Out of 13 crystals of space group Imm2, which one has a shear modulus of 33.2 GPa (within 3.0 GPa)? To find out, we calculated the shear modulus for the candidates one after the other, using PET-OMat-S in UPET 0.3.1.

Here are the mean nearest-neighbour distances of all the candidates, as found in earlier calculations.

```
candidate    mean nearest-neighbour distance (Å)
Hg5TeSe3S                                  2.707
Hf3Nb2C2N3                                 2.256
TiWO4                                      1.887
SiGe4Sn                                    2.513
Sc2Al2GaN5                                 1.958
CoIrRuSi6                                  2.333
LaYRh2As2                                  2.663
GaIn4As2P3                                 2.563
TiTa2CrO8                                  1.992
Al7Sb4P3                                   2.535
Ti3MoCN                                    2.044
Ge5SnPb4                                   2.751
Al2GaIn2Sb5                                2.731
```

Previous results for crystals of space group Imm2 suggest that the mean nearest-neighbour distance and the shear modulus tend to move in opposite directions: a larger mean nearest-neighbour distance mostly means a lower shear modulus. We let this guide our choice.

For Al2GaIn2Sb5, our first candidate, we get a shear modulus of 22.9 GPa.

Since this is too low, the next candidate should have a smaller mean nearest-neighbour distance. We chose LaYRh2As2 (2.663 Å) and got 22.4 GPa.

For LaYRh2As2, the result moved away from the target, against the rule of thumb, so the mean nearest-neighbour distance is not all that counts. We carried on with the search. To bring the value up, the next crystal needed a smaller mean nearest-neighbour distance. I took GaIn4As2P3, with 2.563 Å, and the result was 30.8 GPa.

This matches 33.2 GPa within the tolerance, so the search is over.